Using PET-OMAD-S in UPET, we search for the share of Se replaced by S that gives ZnSe (zinc blende) an entropy at 298 K of 29.3 J/(K·mol of atoms), within 0.3 J/(K·mol of atoms). The choice is limited to 0, 25, 50, 75 and 100 %, because runs were possible only at these settings.

The search begins at 75 %, and the result there is 31.1 J/(K·mol of atoms).
Because the value is too high and one run gives no direction, a second calculation is done at 25 %. The result is 34.7 J/(K·mol of atoms).
A straight line through the last two runs reaches the target at about 100 %. The nearest available setting is 100 %, which gives 29.4 J/(K·mol of atoms).
This meets the target within the tolerance, which ended the search.